### Which of the crystals of space group P-3m1 that contain gold has the wanted density of states near the Fermi level

Let's find which of 12 crystals of space group P-3m1 that contain gold reaches a density of states near the Fermi level of 0.366 states/eV per atom, within 0.010 states/eV per atom. The density of states near the Fermi level of each candidate comes from r2SCAN in VASP, one at a time. So before starting, here is the volume per atom of each candidate, as found in earlier calculations.

\begin{tabular}{lr}
\hline
candidate & volume per atom (Å³) \\
\hline
LiAuSn2 & 22.6 \\
GaAuSe2 & 20.4 \\
In2AuSb3 & 26.7 \\
InAu & 23.6 \\
GaAuTe2 & 24.9 \\
Cu3AuSn4 & 19.7 \\
GaAuS2 & 17.9 \\
CoAuSn2 & 19.3 \\
AlAuTe2 & 24.5 \\
In4Au3Sn2 & 24.2 \\
CuAuPd2Sn2 & 17.2 \\
In2CuAuSn4 & 25.0 \\
\hline
\end{tabular}

For crystals of space group P-3m1 that contain gold, the volume per atom and the density of states near the Fermi level have mostly risen together in earlier results: a larger volume per atom, a higher density of states near the Fermi level. That tells us where to look next. The first candidate is GaAuTe2, which gives 0.430 states/eV per atom. The value is above the target, so we move to LiAuSn2, with its smaller volume per atom of 22.6 Å³. It gives 0.335 states/eV per atom. A straight line through the last two results puts the target at a volume per atom of about 23.4 Å³. Of the crystals left, InAu comes nearest with 23.6 Å³, and it gives 0.370 states/eV per atom. So this crystal is the match, and the search ends after three runs.